### Finding the biaxial strain in the (001) plane that gives W3MoTe2Se6 (Pm) a chosen volume per atom

The question here is at which biaxial strain in the (001) plane the volume per atom of W3MoTe2Se6 (Pm) reaches 20.24 Å³, within 0.04 Å³. We answer it with PBE+D3(BJ) calculations in VASP 6.6.1. Keep in mind that runs are possible only at -2.4, -1.6, -0.8 and 0 %, and at no other setting.

A first run at 0 % gives 21.00 Å³. The result is too high. It helps to recall that stretching a crystal usually gives it more volume. Following that, we try -1.6 %, which gives 20.48 Å³. Putting a straight line through the last two results puts the target at roughly -2.34 %. The closest setting is -2.4 %, and there we get 20.22 Å³. That is within the tolerance, and the search stops after three runs.